The task is to find the strain along [010] under uniaxial stress at which HfTi4N5 (Immm) has a volume per atom of 9.83 Å³, to within 0.01 Å³. Calculations with PBEsol, run in VASP, are used for this. The setting can take only the values -0.5, 0, +0.5 and +1 %, and each run uses one of these.

A first calculation at 0 % gives 9.77 Å³. The value so far is too low. Since stretching a crystal usually gives it more volume, the next setting is +0.5 %, which gives 9.80 Å³. A straight line through the last two runs reaches the target at about +1.00 %. The nearest available setting is +1 %, which gives 9.83 Å³. The target is reached within the tolerance after three runs, and the search ends here.